# Finding a crystal with a chosen formation energy among crystals that contain molybdenum

The question in this section is which of 15 crystals that contain molybdenum has a formation energy of -0.55 eV/atom, to within 0.03 eV/atom. The formation energy was calculated one candidate at a time with PET-OMat-S in UPET. For each of the candidates, the mean nearest-neighbour distance is known from previous calculations. These values are given below.

| candidate | structure | mean nearest-neighbour distance (Å) |
|---|---|---|
| Co4Ir2WMo | Amm2 | 2.564 |
| Hf2NbMo3N6 | P-62m | 2.205 |
| Al5RhWMo | P4/mmm | 2.710 |
| TiNbAlMo | F-43m | 2.780 |
| Hf4Mo2BN | P-3m1 | 2.457 |
| NbMo2Si6 | C222 | 2.555 |
| Ba2CuMoSe6 | I4/m | 2.683 |
| ZrMn2Ru4Mo | R-3m | 2.636 |
| VCo2MoSi2 | Pmn2_1 | 2.345 |
| NbMo7N8 | P3m1 | 2.171 |
| Hf2MoSiN4 | P4mm | 2.099 |
| ZrWMo2Si4 | Pmm2 | 2.530 |
| AlMo4Se8 | F-43m | 2.453 |
| TaW2Mo | P4/mmm | 2.779 |
| TiMoN | C2 | 2.058 |

Earlier results for crystals that contain molybdenum show that those with a larger mean nearest-neighbour distance mostly have a higher formation energy, and this was used to guide the choice of candidates.

For the first candidate, TaW2Mo, the formation energy is -0.07 eV/atom. The value is above the target, so the next candidate has a smaller mean nearest-neighbour distance. This is Hf4Mo2BN (2.457 Å), which gives -0.38 eV/atom. Based on a straight line through the last two results, the mean nearest-neighbour distance needed is about 2.280 Å. The closest remaining candidate is VCo2MoSi2 (2.345 Å), giving -0.55 eV/atom. This lies close enough to the target of -0.55 eV/atom, so the search ended with this crystal after three runs.